### Selecting from crystals that contain phosphorus by volume per atom

The task is to find, among 15 crystals that contain phosphorus, a crystal whose volume per atom is 16.4 Å³, with a tolerance of 0.6 Å³. Each candidate is calculated in turn using PBE in the unnamed code.

The mean atomic mass is already known for every candidate and is listed in the table below.

```
candidate,structure,mean atomic mass (u)
GaIn5P6,P-3m1,69.1
Al5GaP6,P-4m2,32.5
AsP2,cubic Laves,45.6
BP2,P4/mmm,24.3
Sc4BP3,I4/mmm,35.4
Sc3SbP2,P-3m1,53.1
Ga4As3P,P-4m2,66.8
ScGa2AsP2,P6/mmm,53.5
YTl4P,P6/mmm,156.2
ScB2P3,Cmc2_1,26.6
Al3BP4,P-43m,27.0
CsNaP2,P4/mmm,54.5
Li3Si5P,P6/mmm,21.4
VBe2P3,P-3m1,27.0
Ga3InP4,Pm-3m,56.0
```

Within crystals that contain phosphorus, earlier calculations suggest that a higher mean atomic mass usually comes with a larger volume per atom. That tendency guides which candidate is tried next. For the first candidate, BP2, the volume per atom comes out at 13.1 Å³. As the result lies below the target, the next choice is AsP2, with a higher mean atomic mass of 45.6 u. It gives 16.2 Å³. This crystal is therefore the one we were looking for, and no further candidates need checking.